Runs with PET-OMAD-S in UPET 0.3.1 are used to find the share of Pd replaced by Cu that brings the density of Pd (fcc) to 9.4 g/cm³, within 0.1 g/cm³. Calculations are available only at 0, 25, 50, 75 and 100 %.

The search starts at 0 %, which gives 12.2 g/cm³.

At the first setting, which lies at one end of those available, the value is too high. It follows that the next candidate is 50 %. This run gives 10.9 g/cm³.

Continuing in the same direction, a run at 75 % gives 10.1 g/cm³.

A straight line through the last two runs reaches the target at about 97 %. The nearest available setting, 100 %, gives 9.3 g/cm³.

That is close enough to 9.4 g/cm³. The search needed four runs in all.

Below, each run appears in the order in which it was made.

| share replaced (%) | density (g/cm³) |
|---|---|
| 0 | 12.2 |
| 50 | 10.9 |
| 75 | 10.1 |
| 100 | 9.3 |